This search looks for the biaxial strain in the (001) plane that gives Al2TlAsC (P4mm) a density of 5.277 g/cm³, within 0.010 g/cm³. Each run is a calculation with PET-OMat-S in UPET. Runs were possible at a fixed set of values, namely 0, +1, +2 and +3 %.

The first run, at 0 %, gives 5.468 g/cm³.

So far the value is too high. Physics tells us that stretching a crystal usually lowers its density. That points the search toward +1 %. The run there gives 5.409 g/cm³.

The last two runs define a straight line. It hits the target at roughly +3.2 %. At +3 %, the nearest setting, the value is 5.274 g/cm³.

It lies within the tolerance of the target. No further run is needed.